It is to be determined at which biaxial strain in the (001) plane a density of 11.045 g/cm³ ± 0.020 g/cm³ is obtained for PdPtSiGe (Pm). PBEsol calculations are run in GPAW 26.7.0 for this. Only the settings -2, -1, 0, +1 and +2 % can be used for the runs.

A first run at 0 % gives 10.840 g/cm³. It is known that stretching a crystal usually lowers its density. With the current value too low, the search was therefore moved to -1 %, which gave 10.942 g/cm³. A straight line through the last two runs reaches the target at about -2.0 %. The nearest available setting, -2 %, gives 11.044 g/cm³. With this, the target of 11.045 g/cm³ is met within the tolerance, and the search is ended.